### Exercise: adjusting the share of P replaced by N to set the transverse speed of sound of BP (zinc blende)

Using VASP 6.6.1 with PBEsol, we search for the share of P replaced by N at which the transverse speed of sound of BP (zinc blende) equals 9.75 km/s within 0.40 km/s. The set of available settings is limited to 0, 33.3, 66.7 and 100 %.

The first run, at 33.3 %, gives 7.76 km/s. That value is too low, but a single run does not show in which direction to move. A second run at 0 % gives 7.38 km/s.

Moving this way made things worse, so the next run is at 66.7 %, on the opposite side. It gives 8.72 km/s. We are getting closer but have not yet reached the target. A run further on, at 100 %, gives 10.52 km/s. Neither 66.7 % nor 100 % gives a result within the tolerance, even though the target of 9.75 km/s lies between them and they are adjacent settings. The closest result is that of 100 %, namely 10.52 km/s, and a linear estimate places the target at about 86 %.